The aim was to find the share of C replaced by Si at which the density of states near the Fermi level of TaC (rock salt) reached 0.527 states/eV per atom, within 0.010 states/eV per atom. Calculations with PBE in the unnamed code were used to answer this. The workflow allowed runs at 25, 50, 75 and 100 % and at no other settings.

The first run, at 50 %, gave 0.461 states/eV per atom. The result was too low. With only one point, the direction was unknown, so 25 % was tried next, and it gave 0.390 states/eV per atom. The last two runs, joined by a straight line, pointed to about 73 %. At 75 %, the closest available setting, the result was 0.528 states/eV per atom. This value was accepted as within the tolerance, which ended the search.